The question here is at which biaxial strain in the (110) plane the volume per atom of Te (Pm-3m) reaches 30.838 Å³, within 0.030 Å³. Calculations with PBEsol in VASP are used to answer it. The available settings are limited to -1.5, -0.75, 0, +0.75 and +1.5 %, and no runs are possible between or beyond them.

The first run, at +0.75 %, gives 31.481 Å³. With the result too high, the choice of the next setting follows from the fact that stretching a crystal usually gives it more volume. Running -0.75 % gives 31.064 Å³. A linear estimate from the last two runs puts the target at about -1.56 %. We run the nearest available setting, -1.5 %, and get 30.858 Å³. This meets the tolerance, and no further runs are needed.